For TaAg2SbO6 (R-3), the shear strain between [1-100] and [0001] was sought at which the calculated minimum direct gap equals 1.53 eV within 0.01 eV. All runs used PBE in ABINIT 10.8.3. Only the settings 0, +1.8, +3.6 and +5.4 % were accessible in the calculations.

At 0 %, the initial value is 1.71 eV. Here the opening run sat at a limit of the range and came out too high. The search therefore turns to the remaining side, where +3.6 % gives 1.64 eV.

Still short of the target, the search continues further on at +5.4 %, where the result is 1.53 eV. Since this is within the tolerance, no further runs are needed, and the search is complete after three runs.